Target: a band gap of 1.73 eV for GaN (zinc blende), to within 0.01 eV, by varying the biaxial strain in the (001) plane. Calculations were done with PBEsol in the unnamed plane-wave code. Calculations can only be run at the following settings: -2.4, -1.2, 0, +1.2 and +2.4 %.

The first run, at 0 %, gives 1.70 eV. That is too low, and one run does not show which way to go, so we tried -1.2 % next, which gives 1.73 eV. This is close enough to 1.73 eV, and the search ends after two runs.